# The density of FeCo3 (Cmmm) as a function of biaxial strain in the (001) plane

The task is to find the biaxial strain in the (001) plane that brings the density of FeCo3 (Cmmm) to 8.61 g/cm³ within 0.03 g/cm³. To this end, calculations were performed with MACE-MPA-0 in MACE. It should be noted that results can be obtained only at -2.4, -1.2, 0, +1.2 and +2.4 %.

The initial run was made at +2.4 % and produced 8.34 g/cm³.

The value obtained so far is too low. Since stretching a crystal usually lowers its density, the next run was made at 0 %, which gives 8.61 g/cm³.

This value agrees with the target of 8.61 g/cm³ within the tolerance, and the search ends here.